Finding the pressure that gives Re3O4 (R-3m) a target lattice parameter c

We look for the pressure at which Re3O4 (R-3m) has a lattice parameter c of 18.72 Å, within 0.01 Å, using PBEsol calculations in VASP. Calculations are available only at the following settings: 0, 3, 6 and 9 GPa.

At 9 GPa, the result is 18.64 Å. The value so far is too low. Since pressure usually shortens the lattice parameters, the next run moves to 3 GPa, which gives 18.70 Å.

Drawing a straight line through the last two results puts the target near 1.0 GPa. At the nearest setting, 0 GPa, the result is 18.73 Å. The search is complete, since the result now meets the target of 18.72 Å within the tolerance. It used three runs.

The following table summarises each of these runs in the order in which they were made.

\begin{tabular}{lr}
\hline
pressure (GPa) & c (Å) \\
\hline
9 & 18.64 \\
3 & 18.70 \\
0 & 18.73 \\
\hline
\end{tabular}